Calculations with PBEsol in VASP 6.6.1 tell us at which biaxial strain in the (100) plane the density of ZrTiSi2 (P2_1/m) equals 4.92 g/cm³ within 0.01 g/cm³. The available runs use 0, +1, +2 and +3 %, and nothing lies in between.

At 0 %, the first calculation yields 5.07 g/cm³.

The current result is too high. Since stretching a crystal usually lowers its density, the next run moves to +1 %, which gives 4.99 g/cm³.

The last two runs, joined by a straight line, point to about +1.9 %. At +2 %, the nearest available setting, we find 4.92 g/cm³.

The search ends here, since the result matches 4.92 g/cm³ within the tolerance.

We now gather the runs described so far into one table, keeping the order in which they are carried out.

```
strain (%)  density (g/cm³)
0                      5.07
1                      4.99
2                      4.92
```